Calculations with MACE-MPA-0 in MACE are used to locate the biaxial strain in the (001) plane at which the density of Sr2CaRuO6 (I4/m) reaches 4.906 g/cm³ to within 0.008 g/cm³. Runs are limited to -2.4, -1.6, -0.8 and 0 %, and no intermediate settings are available.

We begin at -2.4 %, which gives 5.011 g/cm³. Physically, stretching a crystal usually lowers its density. As the value so far is too high, the next run was made with -0.8 %, which yields 4.908 g/cm³. The deviation from the target is now within the tolerance. In all, two runs were made.